The work function of VC (rock salt) was to be brought to 4.234 eV, within 0.004 eV, by choosing the thickness of a film with (001) faces. Each run used r2SCAN in GPAW 26.7.0. Runs were possible only at 4.1, 10.3, 16.5 and 22.6 Å.

Run 1 was made at 4.1 Å and gave 3.885 eV.

Run 1, at the end of the range, fell short of the target. The search therefore continued on the one remaining side with 16.5 Å, which gave 4.234 eV.

This was close enough to 4.234 eV to end the search. In total it took two runs.